We had 10 crystals of three elements and wanted one with an effective hole mass of 1.01 mₑ, give or take 0.03 mₑ. Each candidate took its own PBEsol calculation in FLEUR, one after the other. We did not relax the structures in these runs. That had been done beforehand with r2SCAN.

The table below gave the minimum direct gap for every candidate, taken from earlier calculations.

```
candidate              minimum direct gap (eV)
Al3AsP2 (P3m1)                           2.372
TlAgTe (P4/nmm)                          0.845
SrMgTe2 (R-3m)                           1.903
LiAgCl2 (R-3m)                           2.787
ScIn2N3 (Immm)                           1.226
YGaO3 (Pnma)                             3.961
RbMgSb (P4/nmm)                          1.133
NbRhGe (half-Heusler)                    0.982
KSnP (P6_3mc)                            0.796
LiInO2 (I4_1/amd)                        2.524
```

The choice was guided by earlier results for crystals of three elements, where those with a larger minimum direct gap mostly also had a larger effective hole mass.

We started with YGaO3, which gave 1.13 mₑ. Since the result was above the target, we moved to a smaller minimum direct gap and took LiAgCl2 (2.787 eV), which gave 1.00 mₑ. That result met the target, and we were done after two runs.